Finding the pressure that gives Ge4Te3Se (Pm) a chosen lattice parameter c

Our goal: tune the pressure until the lattice parameter c of Ge4Te3Se (Pm) comes to 5.7590 Å, to within 0.0100 Å. Each run is an r2SCAN calculation done in VASP 6.6.1. The list of possible settings is short: 0, 2, 4 and 6 GPa. Nothing outside that list can be run.

At 0 GPa, our first calculation comes out at 6.0275 Å. Here the physics tells us where to go: pressure usually shortens the lattice parameters. Our value is too high, so we step to 4 GPa and get 5.8252 Å.

From the last two runs, a linear estimate says about 5.3 GPa. We go to 6 GPa, as close as we can get, and the result is 5.7573 Å. That is within the tolerance of the target, so the search ends here.